## Searching among crystals that contain indium for a target shear modulus

The target is a shear modulus of 31.6 GPa, within 1.0 GPa, among 10 crystals that contain indium. Calculations with PBE in VASP 6.6.1 were done for one candidate at a time. The volume per atom of each candidate is already known from earlier calculations and is listed in the table below.

\begin{tabular}{lrr}
\hline
candidate & structure & volume per atom (Å³) \\
\hline
InNi4Sb & P-6m2 & 14.09 \\
Ga2InN3 & Imm2 & 13.07 \\
In5Sb4As & I-4m2 & 35.11 \\
In4As3P & P-43m & 28.79 \\
Ga2InBSb4 & P3m1 & 28.46 \\
AlInAs2 & P-4m2 & 26.35 \\
InTlTe2 & I4/mcm & 34.71 \\
ScInO3 & cubic perovskite & 13.44 \\
InCuSe2 & P6\_3/mmc & 27.61 \\
GaInAsN & I2\_12\_12\_1 & 19.45 \\
\hline
\end{tabular}

The choice of candidates was guided by earlier results for crystals that contain indium, in which a larger volume per atom is mostly accompanied by a lower shear modulus.

The first candidate is Ga2InN3, and its shear modulus comes out as 81.4 GPa. The value is above the target, so the next candidate has a larger volume per atom. This is InTlTe2 (34.71 Å³), which gives 10.6 GPa. A linear estimate based on the last two results suggests a volume per atom of about 28.29 Å³. Of the remaining crystals, Ga2InBSb4 (28.46 Å³) lies nearest to this, and its result is 25.9 GPa. The last two results give a linear estimate of about 26.13 Å³ for the volume per atom. Among those left, AlInAs2 comes nearest at 26.35 Å³, and its result is 31.7 GPa. As this falls within the tolerance, this crystal is the one sought, and no further crystals were examined.